### Finding a crystal with the right ionisation energy among films with (100) faces that contain oxygen

Which of these 11 films with (100) faces that contain oxygen has an ionisation energy of 3.95 eV? We accept anything within 0.10 eV and check candidates one by one with PBE calculations in Quantum ESPRESSO 7.5. From earlier calculations, we already know the band gap of each candidate:

```
candidate	crystal structure	film	band gap (eV)
TiSnO4(100)	I-4m2	7.8 Å	2.634
TaVO5(100)	Pmn2_1	5.6 Å	1.576
LaAl2BiO6(100)	I-42m	8.1 Å	2.374
LaAlO3(100)	I4/mcm	5.4 Å	3.561
TiO2(100)	P4_2/mnm	7.0 Å	2.072
Si3SO5(100)	–	13 Å, S at the surface	0.661
CaTa2O6(100)	P4_2/mnm	7.4 Å	3.225
HfO2(100)	P4_2/nmc	9.0 Å	3.073
LaLuO3(100)	Pnma	12.0 Å	3.197
BeO(100)	P4_2/mnm	9.3 Å	5.672
KLaPdO3(100)	C2/m	13.0 Å	0.334
```

Earlier results for films with (100) faces that contain oxygen show that those with a larger band gap mostly have a higher ionisation energy, and we use this to guide the choice. Starting with TaVO5(100), the ionisation energy is 6.37 eV. The result exceeds the target. The next choice, KLaPdO3(100), has a smaller band gap of 0.334 eV and gives 2.88 eV. The linear estimate from the last two results is a band gap of about 0.715 eV. We take Si3SO5(100) (0.661 eV), the closest one left, and get 4.37 eV. Here is where the search stops. The rule that guided us, together with everything computed so far, puts the band gap we need somewhere between 0.334 eV and 0.661 eV, and none of the remaining candidates lies in that range. The nearest result came from Si3SO5(100), with 4.37 eV, compared with the target of 3.95 eV.